# On the share of Sb replaced by P required for a given lattice parameter a of BSb (zinc blende)

At what share of Sb replaced by P does the lattice parameter a of BSb (zinc blende) reach 5.307 Å, to within 0.040 Å? This question is addressed here by calculations with PBE in VASP 6.6.1. The set of settings at which calculations were possible is limited to 0, 25, 50, 75 and 100 %.

The starting point is 50 %, for which the calculation returns 4.912 Å. The value lies below the target. To establish the direction in which to proceed, a second run is made at 0 %, with the result 5.280 Å. The target is thus reached within the tolerance, and the search ends here.